For SiC (P6_3mc), the biaxial strain in the (0001) plane is sought at which the band gap comes to 1.671 eV within 0.008 eV. The runs use PBE in FLEUR. The crystal structures were relaxed with PBEsol beforehand. Calculations are available only at the following settings: 0, +1, +2 and +3 %.

The run at +3 % comes first and gives 1.609 eV. Since the first run sat at the edge of the available settings and fell short, the next run uses +2 % from the remaining side. The result is 1.668 eV. The value falls inside the tolerance around the target, 1.671 eV, and the search ends.